For ZrPbSeO2 (P4mm), the biaxial strain in the (100) plane giving a minimum direct gap of 2.31 eV (within 0.01 eV) is determined by a series of PBE runs in Quantum ESPRESSO. No settings other than -2, -1, 0, +1 and +2 % were considered in the runs.

Starting at −1 %, a value of 2.33 eV is obtained. With the value too high and only one run available, the direction is unknown. A second run is therefore made at +1 %, giving 2.29 eV. A straight line through the last two runs reaches the target at about 0.0 %. The nearest available setting, 0 %, gives 2.31 eV. This is within the tolerance, and the search is ended.